Among 16 crystals of space group P-6m2 that contain nitrogen, one with a density of 3.87 g/cm³ is sought, within 0.30 g/cm³. The density comes from PET-OMat-S runs in UPET, one candidate after the other.

Candidates with their known mean atomic mass:

| candidate | mean atomic mass (u) |
|---|---|
| CrFeCN | 33.5 |
| LiTaNCl | 59.3 |
| Cr2W3N5 | 72.6 |
| WN2 | 70.6 |
| WMo7N8 | 60.5 |
| Sc5GaN6 | 31.5 |
| MgGeN2 | 31.2 |
| Ti3CrN4 | 31.5 |
| Y5AlN6 | 46.3 |
| LiVNCl | 26.8 |
| Zr2NCl | 58.0 |
| LiNbNCl | 37.3 |
| Ta2Nb2VN5 | 66.9 |
| Hf2Nb3N5 | 70.6 |
| Ta4VN5 | 84.5 |
| Nb3MoN4 | 53.8 |

For crystals of space group P-6m2 that contain nitrogen, earlier results link a higher mean atomic mass to a higher density in most cases, which helps pick the next candidate. Starting with MgGeN2 gives 4.56 g/cm³. The result exceeds the target, so a crystal with a lower mean atomic mass follows. LiVNCl, with 26.8 u, gives 3.68 g/cm³. This is the crystal that was looked for, so the search ends.